Which of 12 crystals that contain magnesium has a minimum direct gap of 3.7 eV, to within 0.1 eV? The minimum direct gap is obtained candidate by candidate from PBEsol calculations in the unnamed code. The table below lists the volume per atom of each candidate, taken from earlier calculations.

| candidate | structure | volume per atom (Å³) |
|---|---|---|
| CaMgSi2O6 | C2/c | 11.00 |
| SrMg2O3 | Immm | 12.15 |
| MgO | R3m | 11.92 |
| MgZn3Te4 | P3m1 | 29.19 |
| MgCu2SiSe2S2 | Fmm2 | 19.81 |
| Ca2MgTeO6 | Fm-3m | 11.82 |
| KLuMgH6 | P3m1 | 9.99 |
| MgInAgSe3 | Cm | 26.93 |
| Mg2ScTaO6 | P4/mmm | 12.43 |
| Mg3CdSiSnO8 | R3m | 11.08 |
| Mg2Zn2CdTe5 | I-4m2 | 31.27 |
| Mg5ZnO6 | P4/mmm | 9.42 |

Earlier results for crystals that contain magnesium show that those with a larger volume per atom mostly have a smaller minimum direct gap. This trend guides the choice of candidates.

The initial calculation, for MgInAgSe3, yields 0.2 eV. This is too low, so a crystal with a smaller volume per atom is taken next: KLuMgH6, whose volume per atom is 9.99 Å³. It gives 2.1 eV. Since the result is too low, Mg5ZnO6 is chosen next for its smaller volume per atom (9.42 Å³). Its calculation yields 3.7 eV. With its result inside the tolerance, this crystal is the one sought, and no further candidates are examined.